Finding the biaxial strain in the (001) plane that gives Ni2P2O7 (P2_1/c) a wanted in-plane stress

The task is to find the biaxial strain in the (001) plane at which the in-plane stress of Ni2P2O7 (P2_1/c) reaches 3.187 GPa, within 0.400 GPa. We answer it with PET-OMat-S calculations in UPET. Calculations are available only at -2, -1, +1 and +2 %, so the answer has to be chosen from among these settings.

The search opens with a run at -1 %, which gives -1.937 GPa.

As the value we have is too low, we use the fact that more stretching needs more tensile stress to decide where to go next. This points to +2 %, for which the calculation gives 3.308 GPa. This meets the target of 3.187 GPa within the tolerance, which ends the search.